### Finding the biaxial strain in the (001) plane that gives Mg2Zn3O5 (Imm2) a chosen density

We ask at which biaxial strain in the (001) plane the density of Mg2Zn3O5 (Imm2) reaches 4.582 g/cm³, within 0.006 g/cm³, and answer with rigid-ion Morse calculations in LAMMPS 22 Jul 2025. We treat the settings as a discrete list: -4.5, -3, -1.5 and 0 %. A run at any value outside this list is not possible.

A first calculation at -3 % gives 4.627 g/cm³. The value so far is too high. Since stretching a crystal usually lowers its density, we move to 0 %, which gives 4.555 g/cm³. A linear estimate from the last two runs points to about -1.1 %. We run at -1.5 %, the closest setting we have, and get 4.585 g/cm³. With this value inside the tolerance, the search is complete after three runs.